The task is to find the biaxial strain in the (0001) plane that gives MnFeCo3Ni3 (R-3m) a strain normal to the plane of -0.6 %, to within 0.1 %. The strain normal to the plane is calculated with MEAM in LAMMPS. Only the settings -1.5, -0.75, +0.75 and +1.5 % can be computed.

We begin at +1.5 %. The result is -1.2 %.

The current value is too low. Since a crystal that is stretched in a plane usually gets thinner across it, the setting should move accordingly. The next run uses -0.75 %. Its value is 0.6 %.

By a linear estimate, the target lies at about +0.75 %. The closest setting we can use is +0.75 %, which gives -0.6 %.

This meets the target of -0.6 % within the tolerance. The search stops after three runs.